Searching among films with (11-20) faces that contain arsenic for a target ionisation energy

Using VASP with PBEsol, we calculate the ionisation energy of one candidate at a time until one of the 9 films with (11-20) faces that contain arsenic comes within 0.040 eV of 4.919 eV. Before starting, it helps to look at what is already known. The mean nearest-neighbour distance of each candidate has been calculated before and is given below.

```
candidate         crystal structure    film  mean nearest-neighbour distance (Å)
Al2SbAs(11-20)                  R3m   8.4 Å                               2.5015
Al4SbAs2P(11-20)                R3m  10.2 Å                               2.4357
Al5Sb4As(11-20)                 R3m   8.6 Å                               2.5970
ZnAlAsSe(11-20)                 R3m   6.0 Å                               2.4087
ZnCdAsI(11-20)                  R3m   4.4 Å                               2.4622
In3AsPN(11-20)                 P3m1   8.0 Å                               2.3352
CaZn2SbAs(11-20)               P3m1   6.4 Å                               2.6073
Mg2AsCl(11-20)                  R3m   6.5 Å                               2.5335
AlGaSbAs(11-20)                 R3m   8.3 Å                               2.4942
```

Earlier results for films with (11-20) faces that contain arsenic suggest a trend: a larger mean nearest-neighbour distance usually comes with a lower ionisation energy. The choice of candidates follows this trend. We start with ZnCdAsI(11-20). Its ionisation energy is 5.639 eV. Since we are above the target, we move to a larger mean nearest-neighbour distance. The candidate is CaZn2SbAs(11-20) (2.6073 Å), and it gives 4.137 eV. Fitting a straight line through the last two points, we aim for a mean nearest-neighbour distance of about 2.5318 Å. That leads us to Mg2AsCl(11-20) (2.5335 Å), which gives 4.631 eV. The linear estimate gives a mean nearest-neighbour distance of about 2.4905 Å. The nearest candidate left is AlGaSbAs(11-20), whose mean nearest-neighbour distance is 2.4942 Å, and its result is 4.921 eV. So this crystal fits the target within the tolerance, and we stop here.